### Searching films that contain sulfur for a chosen ionisation energy

Among 10 films that contain sulfur, we look for one with an ionisation energy of 4.887 eV, to within 0.070 eV. Each candidate is calculated in turn with r2SCAN, using VASP.

Before choosing, we list the mean nearest-neighbour distance of each candidate, which earlier calculations have already provided.

| candidate | crystal structure | film | mean nearest-neighbour distance (Å) |
|---|---|---|---|
| Pb4Te2SeS(010) | C2/m | 8.8 Å | 2.868 |
| ZnS(11-20) | R3m | 7.6 Å | 2.270 |
| HfTiS4(010) | Pc | 12.4 Å | 2.389 |
| CdS(110) | zinc blende | 10.3 Å | 2.502 |
| BeS(110) | zinc blende | 10.3 Å | 2.063 |
| Ca3SeS2(11-20) | P-6m2 | 4.0 Å | 2.678 |
| MgPb3S4(10-10) | R-3m | 5.8 Å | 2.585 |
| Zr2HfS6(10-10) | P-3m1 | 8.1 Å | 2.443 |
| Be4CdSe2S3(11-20) | R3m | 5.4 Å | 2.117 |
| BPS4(100) | I-4 | 7.9 Å | 1.933 |

Earlier results for films that contain sulfur show that those with a larger mean nearest-neighbour distance mostly have a lower ionisation energy, and this guides the choice.

Our first choice is ZnS(11-20). The result is 6.410 eV.

Too high. The next candidate, Pb4Te2SeS(010), has a larger mean nearest-neighbour distance of 2.868 Å and gives 4.878 eV.

So this is the crystal in question, and no further candidates need to be checked.